### Matching a required density of states near the Fermi level within a set of crystals that contain sulfur

I ask which of 10 crystals that contain sulfur has a density of states near the Fermi level of 1.027 states/eV per atom, within 0.020 states/eV per atom, and calculate the density of states near the Fermi level one candidate at a time with PBEsol in ABINIT. Earlier calculations give the volume per atom for each candidate, as summarised below.

```
candidate  structure  volume per atom (Å³)
NbSF2         P4/mmm                19.218
Ga2TeS        P4/mmm                21.237
CoS2            Pnnm                13.651
ScS        rock salt                17.033
FeS        NiAs type                11.693
NbS        NiAs type                15.136
Ti2CS       P6_3/mmc                12.091
CoS        NiAs type                11.925
HfS        NiAs type                16.489
PtS2            Pnnm                17.634
```

In earlier results for crystals that contain sulfur, candidates with a larger volume per atom mostly showed a lower density of states near the Fermi level. I choose the next candidate accordingly.

The first candidate is PtS2, for which I obtain 0.443 states/eV per atom. The value lies below the target, so I select FeS, with a smaller volume per atom of 11.693 Å³. I find 1.019 states/eV per atom. The value agrees with 1.027 states/eV per atom within the tolerance, so this crystal is the answer to the search.